### Biaxial strain in the (10-10) plane as a means to set the mean nearest-neighbour distance of MgZn7O8 (R3m)

PBE calculations with VASP locate the biaxial strain in the (10-10) plane giving MgZn7O8 (R3m) a mean nearest-neighbour distance of 1.9942 Å (tolerance 0.0005 Å). The accessible settings are restricted to -1.5, -1, -0.5 and 0 %.

At 0 %, the result is 2.0007 Å. The current value is too high, and stretching a crystal usually moves its atoms apart. The search therefore moves to -0.5 %, with 1.9972 Å. The last two results, joined by a straight line, meet the target near -0.93 %. At -1 %, the closest available setting, the value is 1.9939 Å. With this result within tolerance, the search for 1.9942 Å ends.